Searching crystals that contain sulfur for a wanted minimum direct gap

Here is how I searched 10 crystals that contain sulfur for a minimum direct gap of 2.6 eV, within 0.1 eV. The runs used LDA in VASP, one candidate at a time.

Earlier calculations give the formation energy for each candidate:

| candidate | structure | formation energy (eV/atom) |
|---|---|---|
| Zn3TeSeS | Imm2 | -0.61 |
| PtS | P4_2/mmc | -0.53 |
| Sc2ZnSe2S2 | Cmm2 | -1.28 |
| SrCaS2 | R-3m | -2.32 |
| Al4TeSe2S | P3m1 | -0.62 |
| AgAuS | Cmcm | 0.04 |
| Al2CS | R3m | -0.51 |
| YInAg2S4 | I-4 | -0.85 |
| CdPbS2 | P-4m2 | -0.45 |
| Mg6ZnCdS8 | Cmmm | -1.35 |

I chose by formation energy. In earlier results for crystals that contain sulfur, crystals with a higher formation energy mostly have a smaller minimum direct gap. First up was Sc2ZnSe2S2. The result was 1.9 eV. The value was too low, so the next candidate needed a lower formation energy. SrCaS2 has -2.32 eV/atom. Its result was 2.7 eV. This one fits, so I stopped here.